# Searching among crystals of two elements for a crystal with a chosen minimum direct gap

This workflow searches 13 crystals of two elements for one whose minimum direct gap equals 6.240 eV to within 0.200 eV, calculating candidates one after another with revTPSS in VASP. A prior relaxation with PBEsol provided the crystal structures on which these calculations are based.

Each candidate's mean atomic mass is already known and serves as a guide. The values are listed below.

```
candidate        mean atomic mass (u)
CaBr2 (Pnnm)                       67
AlSb (Pa-3)                        74
Ta2O5 (Pmm2)                       63
GaN (wurtzite)                     42
Al2S3 (Cc)                         30
GaAs (wurtzite)                    72
KF (rock salt)                     29
SnS2 (Fd-3m)                       61
SiO2 (P3_221)                      20
AlAs (wurtzite)                    51
SiC (wurtzite)                     20
HfO2 (rutile)                      70
GeO2 (P4_2/mnm)                    35
```

Earlier results for crystals of two elements indicate that a higher mean atomic mass mostly goes with a smaller minimum direct gap, and the workflow uses this to choose among the candidates. Beginning with AlAs, the workflow obtains a minimum direct gap of 1.977 eV. Since the result lies below the target, a crystal with a lower mean atomic mass is taken next: SiO2, at 20 u, which gives 6.333 eV. This crystal satisfies the target within the tolerance, which ends the search after two runs.